Finding the biaxial strain in the (001) plane that gives LaAlO3 (cubic perovskite) a target minimum direct gap

I look for the biaxial strain in the (001) plane at which the minimum direct gap of LaAlO3 (cubic perovskite) comes to 3.952 eV, within 0.010 eV, using r2SCAN in Quantum ESPRESSO. The crystal structures had been relaxed with PBEsol before these calculations. I can give results for -2.25, -1.5, -0.75 and 0 % only, since these are the settings at which runs are possible.

At 0 %, the first result is 4.055 eV. At the extreme setting used first, the computed value is too high. The remaining settings lie on a single side, and -0.75 % is taken next. It gives 3.956 eV. This is within the tolerance, so I stopped after two runs.